Which of these 12 crystals that contain oxygen has a band gap of 3.38 eV, within 0.20 eV? The band gap is calculated for one candidate at a time with PBEsol in the unnamed code. From earlier calculations, we already know the shortest interatomic distance of every candidate. The table lists them.

```
candidate         structure  shortest distance (Å)
KNbO3                  P4mm                   1.86
InHO2                Pmn2_1                   1.07
LiNbO3                  R3c                   1.88
SiO2                 P3_121                   1.62
Ta2O5                  Pmmm                   1.83
CrAgO2                 R-3m                   1.98
SnPbO3     cubic perovskite                   2.04
HfSiO4             I4_1/amd                   1.63
ZrO2                anatase                   2.06
LaNiO3     cubic perovskite                   1.89
SiO2               P4_12_12                   1.62
SrVO3      cubic perovskite                   1.91
```

In earlier results for crystals that contain oxygen, the band gap was mostly smaller where the shortest interatomic distance was larger. This helps decide which candidate to try.

The search opens with LaNiO3, whose band gap is 0.00 eV.

The last result sits below the target. Next comes SiO2 (P3_121), with its smaller shortest interatomic distance of 1.62 Å, and it gives 5.72 eV.

Since the result is too high, we turn to LiNbO3, which has a larger shortest interatomic distance (1.88 Å). It gives 3.51 eV.

That matches 3.38 eV within the tolerance, so this is our crystal.